The question was which of 14 crystals of three elements reaches a transverse speed of sound of 1.549 km/s within 0.100 km/s, and we answered it by calculating one candidate at a time with PBE in GPAW 26.7.0. Earlier calculations give the volume per atom of each candidate, listed below.

| candidate | structure | volume per atom (Å³) |
|---|---|---|
| MgTiO3 | R3c | 10.51 |
| ScCuTe2 | P3m1 | 26.28 |
| RuWGe2 | Heusler | 14.80 |
| Zn2TeS | R3m | 24.58 |
| Cu6AuPt | Fm-3m | 13.32 |
| ZrCoAs | half-Heusler | 16.57 |
| Zn2TeSe | P3m1 | 26.42 |
| CsRbH2 | R-3m | 30.39 |
| Li2LaPb | Heusler | 22.66 |
| Sc3InC | Pm-3m | 18.80 |
| ZrAlB4 | Pmmm | 9.43 |
| Al2AsP | P3m1 | 22.21 |
| TaCo2Ag | P4/mmm | 13.69 |
| GeSnO4 | I-4m2 | 12.49 |

Since crystals of three elements with a larger volume per atom have mostly shown a lower transverse speed of sound in earlier results, the candidates are chosen with this in mind. Starting with Al2AsP, we obtain 3.737 km/s. The result exceeds the target, so the next choice was CsRbH2, with its larger volume per atom of 30.39 Å³. It gives 1.585 km/s. The result falls within the tolerance, so this is the crystal the search was looking for.